The search covers 13 crystals that contain selenium, of which one with an effective hole mass of 0.233 mₑ, to within 0.020 mₑ, is required. Each candidate is calculated individually with PBE+D3(BJ) in VASP 6.6.1.

The candidates, together with their minimum direct gaps from earlier calculations, are listed below.

```
candidate,minimum direct gap (eV)
Hg3SeS2 (C2),0.887
Hf2Sn2Se5S3 (Cm),0.966
In4SeS3 (P1),1.369
YInSe2S (R3m),1.737
Bi2Sb2Te4SeS (Cm),0.299
Ga2In2TeSe3 (Cm),0.317
AlAsSe2S2 (P-4),1.195
ZrSn2SeS5 (P3m1),1.091
Sn3Se2S4 (P3m1),1.158
Ga7InSe7S (P3m1),0.766
Zr3SeS5 (P3m1),1.003
Ga8Te3Se3S2 (Cm),0.635
Al8Se5S3 (P3m1),2.346
```

The choice is guided by a trend in earlier results for crystals that contain selenium: those with a larger minimum direct gap mostly show a larger effective hole mass. For ZrSn2SeS5, the first candidate, the calculation yields 0.626 mₑ. Being too high, this value points to a crystal with a smaller minimum direct gap. Ga8Te3Se3S2, with 0.635 eV, is calculated next and gives 0.221 mₑ. With this value, the crystal meets the target of 0.233 mₑ and the search is complete after two runs.